At which pressure does the lattice parameter a of HgGeO3 (R32) reach 5.4816 Å, within 0.0040 Å? This is answered by calculations with PBEsol in GPAW 26.7.0. Only the settings 0, 3, 6 and 12 GPa can be computed.

We begin at 0 GPa, which yields 5.5033 Å. The value so far is too high. Since pressure usually shortens the lattice parameters, the next setting is 6 GPa, which gives 5.4569 Å.

The last two results, joined by a straight line, meet the target at about 2.8 GPa. At 3 GPa, the available setting closest to this, the result is 5.4789 Å. This meets the target of 5.4816 Å within the tolerance. The search is complete.